We determine the pressure at which the volume per atom of W4Si3Ge5 (Imm2) reaches 13.756 Å³ to within 0.040 Å³, using PBEsol calculations performed with GPAW 26.7.0. Runs could be performed exclusively at 0, 5, 10 and 15 GPa, and no intermediate settings were considered.

At 0 GPa, the first result is 14.363 Å³. The value obtained so far is too high. Since pressure lowers the volume per atom, the next run used 10 GPa, which gave 13.749 Å³.

With this result inside the tolerance, the search is complete after two runs in total. Between the runs, a value of exactly 13.756 Å³ is expected near 9.89 GPa.